### Biaxial strain in the (001) plane as a handle on the volume per atom of Rb3KNi2O4 (Amm2)

The task is to find the biaxial strain in the (001) plane that brings the volume per atom of Rb3KNi2O4 (Amm2) to 23.632 Å³, within 0.080 Å³, using PBE in the unnamed plane-wave code. The runs available to us cover -2.4, -1.2, 0, +1.2 and +2.4 %, and nothing in between.

The first run, at 0 %, gives 23.036 Å³. With the value too low, and given that stretching a crystal usually gives it more volume, the next setting to try is +1.2 %. It gives 23.467 Å³. That went the right way but not far enough, so we go on to +2.4 %, which gives 23.885 Å³. Neither +1.2 % nor +2.4 % gets within the tolerance, even though 23.632 Å³ lies between their results and they are neighbouring settings. So no setting fits. +1.2 % is the nearer one at 23.467 Å³, and a straight-line estimate gives about +1.7 %.